For FeSi (P2_13), the density depends on pressure. Which value gives 6.670 g/cm³, within 0.008 g/cm³? PBEsol calculations in VASP decide. For this search, the available settings are 0, 1.5, 3, 4.5 and 6 GPa. Values in between cannot be calculated.

The first run, at 0 GPa, gives 6.518 g/cm³. Here the result is too low. It is known that pressure raises the density. Following this, we try 3 GPa. It yields 6.597 g/cm³. A straight line through the last two runs reaches the target near 5.8 GPa. The closest available setting is 6 GPa. It gives 6.673 g/cm³. This is within the tolerance. The search ends.

For reference, every run is listed below in sequence.

| pressure (GPa) | density (g/cm³) |
|---|---|
| 0 | 6.518 |
| 3 | 6.597 |
| 6 | 6.673 |